## Finding the pressure that gives InAgSO (P3m1) the wanted lattice parameter c

At which pressure does the lattice parameter c of InAgSO (P3m1) come to 6.458 Å, within 0.004 Å? Calculations with PBE in Quantum ESPRESSO answer this. You may choose from 0, 1, 2 and 4 GPa, and no other settings are possible.

Starting at 0 GPa, the result is 6.543 Å. So far the result is too high, and it is known that pressure usually shortens the lattice parameters. The search therefore continues with 1 GPa and obtains 6.518 Å. Drawing a straight line through the last two results gives an estimate of about 3.4 GPa. We run at 4 GPa, the nearest available setting, and get 6.459 Å. That is close enough to 6.458 Å to lie within the tolerance, so the search stops after three runs.

All the runs from this section are collected in the following table, in the order they were carried out.

| pressure (GPa) | c (Å) |
|---|---|
| 0 | 6.543 |
| 1 | 6.518 |
| 4 | 6.459 |